## Which biaxial strain in the (001) plane gives Al2GaAsP2 (Cm) the required density

We search for the biaxial strain in the (001) plane that brings the density of Al2GaAsP2 (Cm) to 3.282 g/cm³ within 0.006 g/cm³, using SevenNet-0 in SevenNet 0.13.0. We can run calculations only at 0, +1, +2 and +3 %.

A first calculation at 0 % returns 3.323 g/cm³. The current result is too high, and stretching a crystal usually lowers its density. The search therefore tries +2 % next and obtains 3.241 g/cm³. A linear estimate from the last two results points to roughly +1.0 %, so the next run goes to +1 %, the closest available setting, and returns 3.282 g/cm³. The result lies within the tolerance, which ends the search after three runs.